Finding the pressure that gives MgNiBi (half-Heusler) a desired volume per atom

To find out which pressure gives MgNiBi (half-Heusler) a volume per atom of 19.1 Å³, within 0.1 Å³, we carry out a series of PBEsol calculations in GPAW. Calculations are available only at the following settings: 0, 1, 2 and 3 GPa.

Starting at 3 GPa, the result is 18.9 Å³. The value so far is too low. Since pressure lowers the volume per atom, the next setting to try is 1 GPa, which gives 19.4 Å³. Drawing a straight line through the two most recent results, the target lies at roughly 2.2 GPa. At the nearest setting, 2 GPa, the result is 19.1 Å³. With that, the target is met within the tolerance, and the search ends.